The question is which of 11 point defects in crystals that contain germanium comes within 0.070 eV of a maximum gap near the Fermi level of 1.996 eV. Calculations with r2SCAN in the unnamed plane-wave code check one candidate at a time.

From earlier calculations, the candidates have the following distances to the site's neighbours:

\begin{tabular}{lrrr}
\hline
candidate & crystal structure & defect & mean distance to neighbours (Å) \\
\hline
SiGe & P3m1 & Al-doped, cell of 24 atoms & 2.44 \\
GeSnSeS3 & C2/m & Cl-doped, cell of 24 atoms & 2.79 \\
Ge3N4 & P6\_3/m & Pt-doped, cell of 28 atoms & 2.01 \\
GeO2 & P3\_121 & 16.7\% Se & 2.30 \\
Al6Ge5 & R-3c & As-doped, cell of 66 atoms & 2.66 \\
In2Ge2O7 & Fd-3m & Ga-doped, cell of 44 atoms & 1.96 \\
SiGeSnN4 & Pm & In-doped, cell of 28 atoms & 2.06 \\
GeN2 & Pa-3 & 12.5\% F & 2.08 \\
CaHgGeSe3 & P-6 & Al-doped, cell of 36 atoms & 2.29 \\
Si12Ge3Sn & Cm & Al-doped, cell of 48 atoms & 2.43 \\
SiGeO4 & Cmmm & B-doped, cell of 48 atoms & 1.97 \\
\hline
\end{tabular}

Earlier results on point defects in crystals that contain germanium guide the selection. Where the distance to the site's neighbours is larger, the maximum gap near the Fermi level is mostly smaller. For Al-doped CaHgGeSe3, the first candidate, the calculation gives 0.765 eV. Since the value is too low, we choose Ga-doped In2Ge2O7, whose distance to the site's neighbours is smaller at 1.96 Å. Its result is 1.937 eV. The value falls within the tolerance, which makes this the crystal the search looks for.